Looking through crystals that contain copper for a crystal of the right mean nearest-neighbour distance

We want to find, among 12 crystals that contain copper, one with a mean nearest-neighbour distance of 2.58 Å (within 0.03 Å). Each candidate is calculated in turn using MACE-MPA-0 in MACE.

The mean atomic mass is already known for every candidate, as listed below.

| candidate | mean atomic mass (u) |
|---|---|
| Al2Co3Ni2Cu3 (Pm) | 54 |
| NaCuH2O2 (P-4m2) | 20 |
| Al2CuRu (Cmme) | 55 |
| CaCu2O3 (Pmmn) | 36 |
| GaInCuO4 (Imma) | 45 |
| SrMgCuBi2 (P3m1) | 119 |
| Cu2Rh (I4/mmm) | 77 |
| GaCoNiCu (F-43m) | 63 |
| Cu4AsP (P4mm) | 60 |
| NiCuAg4Sn2 (Pm) | 99 |
| Sr2Tl2CuO6 (Cmce) | 68 |
| Cu3BiTe4 (Fmm2) | 114 |

Earlier results show that, for crystals that contain copper, those with a higher mean atomic mass mostly have a larger mean nearest-neighbour distance. The choice of candidates follows this.

The first candidate, GaInCuO4, gives 2.04 Å. The value is below the target. A crystal with a higher mean atomic mass is needed, so I took Sr2Tl2CuO6 (mean atomic mass of 68 u), and it gives 2.12 Å. Since the result is too low, I moved to a crystal with a higher mean atomic mass, namely NiCuAg4Sn2 (99 u), which gives 2.81 Å. This is too high. Going to a lower mean atomic mass leads to Cu2Rh, at 77 u, which gives 2.58 Å. That is within tolerance, so this crystal is the answer to the search.